What strain along the line at right angles to a shortest lattice vector under uniaxial stress brings Ga4SeS3 (single layer) to the wanted mean nearest-neighbour distance

We look for the strain along the line at right angles to a shortest lattice vector under uniaxial stress that brings the mean nearest-neighbour distance of Ga4SeS3 (single layer) to 2.3459 Å, allowing a deviation of 0.0005 Å. Each run uses LDA in GPAW. We are restricted to runs at -1.6, -0.8, 0, +0.8 and +1.6 %.

Starting at 0 %, we obtain 2.3421 Å. It is known that stretching a crystal usually moves its atoms apart. Since the value so far is too low, this points the search toward +1.6 %, and that setting gives 2.3472 Å. The results at 0 % and +1.6 % enclose the target. A run at +0.8 %, in between, gives 2.3449 Å. Since +0.8 % and +1.6 % are neighbouring settings whose results enclose the target of 2.3459 Å, and neither result falls within the tolerance, no available setting meets the target. We report +0.8 %, which comes closest with 2.3449 Å. A straight line between the two results puts the target at about +1.15 %.